### Search for the biaxial strain in the (001) plane at which VFe (CsCl type) reaches a given volume per atom

Task: find the biaxial strain in the (001) plane at which the volume per atom of VFe (CsCl type) reaches 11.82 Å³, within 0.01 Å³. Each run calculates the volume per atom with PET-OMat-S in UPET. Each run must use one of the following settings: -1.5, -1, -0.5 and 0 %.

Starting at 0 %, the result is 11.91 Å³. The current value is too high. Since stretching a crystal usually gives it more volume, the next run uses −1 %, which gives 11.86 Å³. The linear estimate from the last two runs is about −1.80 %. The next run uses the nearest available setting, −1.5 %, and gives 11.82 Å³. With this result inside the tolerance, the search for 11.82 Å³ is complete.